To identify which of 15 crystals that contain scandium has a mean nearest-neighbour distance of 2.23 Å within 0.03 Å, we calculate the candidates one at a time with PET-MAD-S 1.6+D3(BJ) in UPET. Each candidate's mean atomic mass, known in advance, appears in the table below.

| candidate | mean atomic mass (u) |
|---|---|
| ScAgBr4 (P2/m) | 79 |
| Sc2In2Sb3F3 (C2) | 74 |
| MgScTe2I (I-4m2) | 90 |
| Y2ScInN4 (I-4m2) | 49 |
| Sc3AlIn2N6 (Cm) | 40 |
| Sc3GaN4 (Cmmm) | 33 |
| YScAlN3 (I4mm) | 34 |
| ScAl2InN4 (R-3m) | 34 |
| Sc3AlInN5 (Cm) | 35 |
| Sc2SeC (P3m1) | 45 |
| ScAuSeS (P3m1) | 88 |
| Sc4AlN5 (C2/m) | 28 |
| YSc2InN4 (I-4m2) | 44 |
| ScB5N6 (R32) | 15 |
| ScSbTe2Se (R3m) | 100 |

In earlier results for crystals that contain scandium, the mean nearest-neighbour distance is mostly larger where the mean atomic mass is higher. This guides which candidate we examine next.

1. A first calculation for Sc3AlInN5 gives 2.13 Å.
2. The value falls short of the target, and we choose Sc2SeC, whose mean atomic mass is higher at 45 u. It gives 2.23 Å.

This crystal therefore matches the target of 2.23 Å, and the search stops after two runs.